This section describes how I searched for the strain along [110] under uniaxial stress at which the volume per atom of Al7NiPt2Ru4 (P4mm) equals 13.18 Å³ within 0.01 Å³, with calculations at the r2SCAN level in VASP 6.6.1. Only -2.4, -1.6, -0.8 and 0 % can be used as settings.

A first run at 0 % results in 13.33 Å³. I found the value to be too high. As stretching a crystal usually gives it more volume, the next setting to try was -0.8 %, and it gave 13.28 Å³. A straight line through the last two runs reaches the target at about -2.40 %. The nearest available setting is -2.4 %, which gives 13.18 Å³. The value is within the tolerance, so the search was complete after three runs.

The table below lists all runs described above, in the order in which I carried them out.

| strain (%) | volume per atom (Å³) |
|---|---|
| 0 | 13.33 |
| -0.8 | 13.28 |
| -2.4 | 13.18 |